### Selecting one of the crystals that contain zinc by its minimum direct gap

Goal: among 17 crystals that contain zinc, find one with a minimum direct gap of 1.055 eV within 0.100 eV. The minimum direct gap is computed with LDA in VASP for one candidate after another. For each candidate, the formation energy is known from earlier calculations:

```
candidate,formation energy (eV/atom)
Mg3Zn2O5 (C2/m),-2.5326
Zn4PbSe5 (Imm2),-0.5376
BaSr2Zn3O6 (C2),-2.4015
Zn2TeSe (P3m1),-0.4927
MgZn2S3 (P3m1),-1.0858
Mg3Zn3P4 (P-43m),-0.2737
Cs2Zn3SeN2 (P6/mmm),-0.2603
MgZn2S3 (Cc),-1.0918
Zn5HgS6 (P3m1),-0.7664
ZnSiN2 (R3m),-0.8159
Cs2ZnPbBr6 (Pmm2),-1.5010
MgZn3O4 (P3m1),-2.0413
ZnCu2SiSe4 (I-4),-0.3891
ZnBe5O6 (Cm),-2.8283
ZnCdW2O8 (P2),-2.2163
ZnPb2SeS2 (Cm),-0.5595
Zn5CdSe3S3 (Cm),-0.7170
```

Earlier results for crystals that contain zinc show that those with a higher formation energy mostly have a smaller minimum direct gap. This relation guides the choice among the candidates.

I began with ZnCu2SiSe4. Its minimum direct gap comes out as 0.715 eV.

That is too low, so the next candidate should have a lower formation energy. I chose Zn5CdSe3S3, whose formation energy is -0.7170 eV/atom. It gives 1.041 eV.

This crystal meets the criterion, so I stopped after two runs.